A crystal with a target volume per atom among crystals with the spinel structure

The question is which of 12 crystals with the spinel structure has a volume per atom within 0.4 Å³ of 13.8 Å³. Calculations with PBEsol in VASP 6.6.1 are made for one candidate after another.

Each candidate's mean atomic mass is already available. The values are given below.

```
candidate  mean atomic mass (u)
MgRh2O4                   42.02
MnAl2O4                   24.70
Zn2GeO4                   38.20
Ag2MoO4                   53.67
FeNi2S4                   43.07
In2CdS4                   67.18
FeNi2Se4                  69.87
FeNi2Te4                  97.66
FeNi2O4                   33.89
Al2HgS4                   54.68
Cr2HgS4                   61.83
TiCu2O4                   34.14
```

Earlier results for crystals with the spinel structure show that those with a higher mean atomic mass mostly have a larger volume per atom. This guides the choice of candidates.

FeNi2O4 is calculated first. The result is 9.5 Å³. A result that is too low calls for a higher mean atomic mass. The candidate Ag2MoO4 has 53.67 u. It yields 13.9 Å³. The target was 13.8 Å³, and this result lies within the tolerance. This crystal is therefore the one that was sought.